Using HSE06@PBE in GPAW, we searched for the biaxial strain in the (001) plane giving a minimum direct gap of 2.899 eV for SnO2 (rutile), to within 0.020 eV. Before these calculations, the crystal structures were relaxed with PBEsol. Runs were possible only at -1.5, 0, +1.5 and +3 %.

We started at 0 %, which gave 2.751 eV. As the value was too low and the direction unclear, we made a second run at −1.5 %. The result was 2.911 eV.

The value was within the tolerance, which ended the search. By interpolation, the setting for exactly 2.899 eV was about −1.39 %.